### Looking through crystals of space group P3m1 that contain arsenic for a target density

Using PBE+D3(BJ) in VASP, we search 10 crystals of space group P3m1 that contain arsenic for one with a density of 5.5 g/cm³, allowing a deviation of 0.1 g/cm³. Candidates are calculated one at a time. For every candidate, the mean atomic mass is already known. It is given in the following table.

| candidate | mean atomic mass (u) |
|---|---|
| AlIn2As3 | 80.23 |
| Be2AsI | 54.96 |
| VAsF | 48.29 |
| LiAsO2 | 28.46 |
| Sb5AsTe3Se3 | 108.62 |
| Ga2SbAs | 84.03 |
| Cd2AsCl | 83.80 |
| InB3As2N6 | 31.76 |
| VAsH | 42.29 |
| AlGaSbAs | 73.35 |

In earlier results for crystals of space group P3m1 that contain arsenic, the mean atomic mass and the density mostly rise together, so a higher mean atomic mass points to a higher density. This guides the choice.

First, we calculate InB3As2N6. The result is 4.3 g/cm³. Since the result is below the target, we look for a higher mean atomic mass. AlGaSbAs, at 73.35 u, gives 4.7 g/cm³. The value falls short of the target, so we go to a higher mean atomic mass. For Sb5AsTe3Se3 (mean atomic mass 108.62 u), the result is 6.4 g/cm³. Drawing a straight line through the previous two points, the target should be near a mean atomic mass of 89.95 u. The nearest remaining candidate is Ga2SbAs, at 84.03 u, which gives 5.4 g/cm³. This result meets the tolerance, so this crystal is the one we wanted.